Which of 11 crystals of space group P4/mmm has an elastic constant C33 of 124.87 GPa, within 20.00 GPa? The elastic constant C33 is calculated with MACE-MPA-0 in MACE, one candidate at a time. For each candidate, the volume per atom from earlier calculations is as follows.

```
candidate  volume per atom (Å³)
Al4CoRh                   15.75
Fe9Pd2Pt                  13.03
InFeCo2                   13.48
AgAu                      17.97
Al4CoPt                   16.07
Ca2GaAuO4                 13.53
RbMg4As2P                 25.49
TaMoN2                    10.71
CsLiNb2O6                 13.58
NbV3C4                     9.68
ZrTiPb2O6                 13.70
```

Earlier results for crystals of space group P4/mmm show that those with a larger volume per atom mostly have a lower elastic constant C33. This guides the choice here.

First: Fe9Pd2Pt, with an elastic constant C33 of 163.91 GPa.

Above the target. A larger volume per atom is tried with CsLiNb2O6 (13.58 Å³), which gives 329.52 GPa.

For CsLiNb2O6, the result moved away from the target. Volume per atom does not tell the whole story, so the search continues. Since the value is too high, the next candidate is AgAu, whose volume per atom is larger (17.97 Å³). Result: 124.25 GPa.

With this result the search is complete: this crystal meets 124.87 GPa.